## Search over share of Sb replaced by As for a set density of Sb2Se3 (Pnma)

The question is which share of Sb replaced by As brings the density of Sb2Se3 (Pnma) to 5.196 g/cm³, within 0.030 g/cm³. Calculations with HSE06+D3 in VASP 6.6.1 answer it. The available settings are 0, 37.5, 62.5, 75 and 100 %. No others can be run.

Run one is at 62.5 %. It gives 5.393 g/cm³. The result lies above the target. With one point, the trend is unknown. The next run, at 75 %, gives 5.338 g/cm³. The value improved but still misses the target. The search moves on to 100 % and gets 5.210 g/cm³. The value falls inside the tolerance. The search took three runs in all.